The aim of this search is a maximum zone-centre phonon frequency without LO shift of 544.90 cm⁻¹ within 20.00 cm⁻¹ among 11 crystals of space group P2/m. The maximum zone-centre phonon frequency without LO shift of each candidate was calculated individually with PET-OMat-S in UPET. Each candidate's mean nearest-neighbour distance was already available from earlier calculations. I list them here.

| candidate | mean nearest-neighbour distance (Å) |
|---|---|
| AlCo3Ni4 | 2.45 |
| CoCu | 2.45 |
| Au3SnSb | 2.83 |
| Fe3Ag4Pd3Pt2 | 2.72 |
| InAgAu2Sn4 | 2.86 |
| Cu2AgIr | 2.67 |
| Fe2CoCu | 2.52 |
| TiNb2N3 | 2.17 |
| LiNi2AgO4 | 2.07 |
| CrMoC2S2 | 2.06 |
| CoOsSb4 | 2.58 |

Earlier results for crystals of space group P2/m show that those with a larger mean nearest-neighbour distance mostly have a lower maximum zone-centre phonon frequency without LO shift. I used this to guide the choice of the next candidate.

Starting with CoOsSb4, I obtain 254.48 cm⁻¹. Because this is too low, I picked TiNb2N3 next, with a smaller mean nearest-neighbour distance (2.17 Å). The calculation yields 546.59 cm⁻¹. With this result, the crystal meets the target value 544.90 cm⁻¹, and no further candidates were needed.